Tuning the mean nearest-neighbour distance of Zr8CN7 (C2/m) by strain along [100] under uniaxial stress

I ask at which strain along [100] under uniaxial stress the mean nearest-neighbour distance of Zr8CN7 (C2/m) reaches 2.2943 Å, within 0.0004 Å, and answer it with PBE calculations in the unnamed plane-wave code. Calculations can be done at 0, +1.2, +2.4 and +3.6 % and at no other settings.

The first run, at 0 %, gives 2.2956 Å. I began at an extreme setting, and the value came out too high. That leaves the settings on a single side, and of these I take +1.2 % next. The result is 2.2941 Å. This meets the target of 2.2943 Å within the tolerance, so no further run is needed. Exactly 2.2943 Å would, by interpolation between the runs, lie at about +1.04 %.